Among 12 crystals of two elements, we look for one with a band gap of 6.40 eV, within 0.30 eV. We calculate candidates one by one with PBE+D3(BJ) in GPAW 26.7.0. Before these calculations, we relax the crystal structures with PBEsol. Below we list the mean atomic mass of the candidates, known beforehand.

| candidate | structure | mean atomic mass (u) |
|---|---|---|
| ZnO | wurtzite | 41 |
| Mg3As2 | Pn-3m | 45 |
| NaSi | C2/c | 26 |
| GaAs | zinc blende | 72 |
| KF | rock salt | 29 |
| HgTe | P3_121 | 164 |
| MgO | rock salt | 20 |
| LiF | rock salt | 13 |
| Ag3O4 | P2_1/c | 55 |
| Cd3Cu5 | Pmm2 | 82 |
| NaF | rock salt | 21 |
| MgHg2 | I4/mmm | 142 |

Among crystals of two elements, a higher mean atomic mass mostly goes with a smaller band gap, according to earlier results. This guides our next pick.

For Cd3Cu5, our first candidate, the band gap is 0.00 eV.

The result falls short, so we pick LiF, whose mean atomic mass is lower at 13 u. We obtain 9.24 eV.

The last two results, on a straight line, place the target at a mean atomic mass near 34 u. KF lies closest with 29 u and gives 6.29 eV.

This is the crystal we are looking for, so the search stops here.